This entry searches 13 crystals that contain oxygen for a band gap of 2.4 eV, allowing a deviation of 0.2 eV. Each candidate is calculated separately with PBEsol+D3(BJ) in the unnamed code.

For each of the candidates, the mean nearest-neighbour distance is already known from previous calculations and is shown below.

| candidate | structure | mean nearest-neighbour distance (Å) |
|---|---|---|
| MgO2 | Pa-3 | 1.674 |
| ZrO2 | CdI2 type | 2.100 |
| ScZnGaO4 | R3m | 1.951 |
| SrSnO3 | cubic perovskite | 2.184 |
| AlAgO2 | R-3m | 1.949 |
| AlAgO2 | P6_3/mmc | 1.949 |
| Si2N2O | Cmc2_1 | 1.666 |
| InGaZnO4 | R3m | 1.972 |
| Mg2ZnO3 | P-3m1 | 2.089 |
| Mg2TiO4 | spinel | 1.896 |
| TiO2 | Fd-3m | 1.800 |
| Al2O3 | R-3c | 1.852 |
| Ti2O3 | R-3c | 1.984 |

The choice follows a trend seen in earlier results for crystals that contain oxygen, in which a larger mean nearest-neighbour distance mostly goes with a smaller band gap.

The first candidate is InGaZnO4, for which the band gap comes out as 1.2 eV.

As the result falls short of the target, the next candidate should have a smaller mean nearest-neighbour distance. Al2O3, with 1.852 Å, gives 6.2 eV.

Since the value is too high, ScZnGaO4 is calculated next, its mean nearest-neighbour distance (1.951 Å) being larger. The result is 2.4 eV.

This crystal is the one sought, and the search concludes after three runs.